# Adjusting the strain along [100] under uniaxial stress to reach a set mean nearest-neighbour distance in Al3B5N8 (Cm)

The aim was to find the strain along [100] under uniaxial stress for which Al3B5N8 (Cm) has a mean nearest-neighbour distance of 1.641 Å, to a tolerance of 0.001 Å. Calculations were carried out with r2SCAN in VASP. Runs are available at -2, -1, 0, +1 and +2 % and at no other settings.

At 0 %, the initial run gave a value of 1.639 Å. The current result was too low, and given that stretching a crystal usually moves its atoms apart, the appropriate next setting was +1 %. This run returned 1.641 Å. With this value inside the tolerance, the search was concluded.